# Search over biaxial strain in the (0001) plane for the wanted longitudinal speed of sound of ZnS (wurtzite)

This part of the work searches over biaxial strain in the (0001) plane for ZnS (wurtzite) until its longitudinal speed of sound matches 5.310 km/s to within 0.010 km/s, using PBEsol calculations in Quantum ESPRESSO. The available settings are 0, +0.75, +1.5 and +2.25 %, and nothing in between can be run.

Starting from 0 %, we get 5.434 km/s.

A value that is too high from the very end of the range narrows things down to one side. Our next run therefore used +1.5 %, and it returned 5.331 km/s.

Right direction, not far enough yet. Going on to +2.25 %, we get 5.273 km/s.

Between the neighbouring settings +1.5 % and +2.25 % lies the target of 5.310 km/s, and neither result lands within the tolerance. The nearest is +1.5 % at 5.331 km/s. For reference, a straight line through both results hits 5.310 km/s at about +1.77 %.